The density of TiPtGe (half-Heusler) depends on the biaxial strain in the (111) plane. Using PET-MAD-S 1.6 in UPET 0.3.1, we search for the setting that brings it to 9.900 g/cm³, within 0.010 g/cm³. Only the settings -1, -0.5, 0, +0.5 and +1 % can be used in the calculations.

At 0 %, the calculation yields 9.958 g/cm³. The value obtained so far is too high. Since stretching a crystal usually lowers its density, the next run uses +0.5 %, which gives 9.895 g/cm³. The search ends here after two runs: +0.5 % gives 9.895 g/cm³, which meets the target.